### MgTe (wurtzite): the thickness of a film with (10-10) faces at which a target electron affinity is reached

The question is at which thickness of a film with (10-10) faces the electron affinity of MgTe (wurtzite) reaches 3.69 eV, within 0.02 eV. It is answered by PBEsol calculations in GPAW. The calculations were done on structures that had previously been relaxed with PBE. Runs may be carried out at 4, 8, 12 and 16 Å, and at no other settings.

First, 4 Å is tried. This gives 2.96 eV.

Too low a value was returned by the first run, made at an extreme setting. This left settings on a single side, of which 12 Å was taken next. It gave 3.63 eV.

The value moved toward the target without reaching it. Going further, to 16 Å, gives 3.68 eV.

Since the tolerance is satisfied, the search stops at this point, after three runs.

The runs described in this section are listed below in chronological order.

| thickness (Å) | electron affinity (eV) |
|---|---|
| 4 | 2.96 |
| 12 | 3.63 |
| 16 | 3.68 |